Runs with r2SCAN in VASP were used to locate the share of Ga replaced by Al at which the refractive index at 193 nm of Ga2TeSeS (Cc) equals 2.094 to within 0.009. We can run the calculations at 0, 25, 50, 75 and 100 % and at no other setting.

I started at 75 %, which gives 2.144.

That is too high, and one run does not show which way to go, so the second run is at 50 %. It gives 2.094.

The value is acceptably close to 2.094, so no further runs are needed.